At which pressure does the lattice parameter a of ZrSiO4 (R-3m) reach 5.4228 Å, within 0.0090 Å? We answer this with WC calculations in SIESTA. The available settings are 0, 2, 4 and 6 GPa. Runs at any other setting are not possible.

The first run, at 0 GPa, gives 5.5467 Å.

The last run gives a value that is too high. The next setting follows from the fact that pressure usually shortens the lattice parameters. It is 2 GPa, and it gives 5.4926 Å.

Fit a straight line to the last two points. It predicts the target at about 4.6 GPa. So we try 4 GPa, which gives 5.4418 Å.

The last step went the right way, but not far enough. So we go on to 6 GPa. It gives 5.3948 Å.

We end with the pair 4 GPa and 6 GPa. They are neighbours, and their results lie on either side of 5.4228 Å. Neither is within the tolerance. The closer one is 4 GPa, at 5.4418 Å. Along a straight line between the two results, the target would be reached at about 4.8 GPa.

The following table collects the runs described above. The first run made is at the top.

| pressure (GPa) | a (Å) |
|---|---|
| 0 | 5.5467 |
| 2 | 5.4926 |
| 4 | 5.4418 |
| 6 | 5.3948 |